Screening crystals that contain platinum by formation energy

Search among 10 crystals that contain platinum for a formation energy of -0.2555 eV/atom, within 0.0300 eV/atom. Each candidate is calculated separately with rev-vdW-DF2, using CP2K. The table below gives the known mean atomic mass of each candidate.

\begin{tabular}{lrr}
\hline
candidate & structure & mean atomic mass (u) \\
\hline
TiPtSe4 & C2/m & 93.14 \\
PdPtTe4 & P2\_1/c & 135.32 \\
PtWTe4 & P2/m & 148.22 \\
PdPtSe4 & P2\_1/c & 102.90 \\
TaPtSnS6 & P3m1 & 76.34 \\
ZrPtSe3S & P3m1 & 92.55 \\
HfPtSe2S2 & P2/m & 99.27 \\
PtReS4 & C2/m & 84.92 \\
HfPtSe4 & P2/m & 114.91 \\
Pt2W & I4/mmm & 191.33 \\
\hline
\end{tabular}

For crystals that contain platinum, earlier results indicate that the formation energy is mostly higher where the mean atomic mass is higher. The choice of candidates follows this trend. The first candidate is PtReS4. Its formation energy comes out at -0.3959 eV/atom. Since the value is below the target, we move to a higher mean atomic mass and take HfPtSe2S2, whose mean atomic mass is 99.27 u. The result is -0.9752 eV/atom. The rule of thumb fails for HfPtSe2S2, whose result moved away from the target. So the mean atomic mass is not sufficient as a guide, and the search proceeds. To raise the result, Pt2W is taken next, with a higher mean atomic mass of 191.33 u. It gives -0.2276 eV/atom. The result is within the tolerance, so this is the crystal that was looked for.